Aim: to find the strain along [100] under uniaxial stress at which the mean nearest-neighbour distance of TaNbV2N4 (Pm) reaches 2.105 Å, within 0.001 Å. Method: PET-OMat-S calculations in UPET. Only the settings -1.5, -0.75, 0, +0.75 and +1.5 % are available for the calculations.

At +0.75 % the first result is 2.113 Å. At this stage the result is too high, and stretching a crystal usually moves its atoms apart. Setting 0 % is therefore run next. It gives 2.110 Å. Estimate (straight line through the last two runs): about -1.25 %. Next run at -1.5 %, nearest available. Result: 2.100 Å. The last two runs, joined by a straight line, place the target at about -0.75 %. At -0.75 %, the nearest setting available, the result is 2.105 Å. The value is within the tolerance, which ends the search after four runs.